## Biaxial strain in the (11-20) plane needed for a given volume per atom in TeO3 (R-3c)

The aim is to find the biaxial strain in the (11-20) plane at which TeO3 (R-3c) has a volume per atom of 11.258 Å³, within 0.040 Å³. Method: r2SCAN in the unnamed plane-wave code. The search is limited to -4.5, -3, -1.5 and 0 %, as runs at other settings are not possible.

Starting at -4.5 % gives 10.693 Å³. -3 % comes next, because stretching a crystal usually gives it more volume and the value so far is too low. It gives 10.968 Å³. The last two results, joined by a straight line, hit the target at about -1.4 %. A run at -1.5 %, the nearest setting, gives 11.249 Å³. Close enough to the target. Search finished after three runs.

Below are the runs in sequence, as described above.

```
strain (%),volume per atom (Å³)
-4.5,10.693
-3,10.968
-1.5,11.249
```